## A search over biaxial strain in the (100) plane for a chosen density of Cd3HgSe2S2 (Pmm2)

To find the biaxial strain in the (100) plane at which Cd3HgSe2S2 (Pmm2) had a density of 5.910 g/cm³, within 0.009 g/cm³, a series of PBEsol calculations was run in GPAW. Runs could be performed only at -1.5, -0.75, 0, +0.75 and +1.5 %.

A first run was made at 0 % and gave 5.951 g/cm³. Because stretching a crystal usually lowers its density, and the value obtained so far was too high, the appropriate next setting was +0.75 %. It gave 5.908 g/cm³. This met the target within the tolerance, which concluded the search. An interpolation between the runs placed exactly 5.910 g/cm³ at about +0.715 %.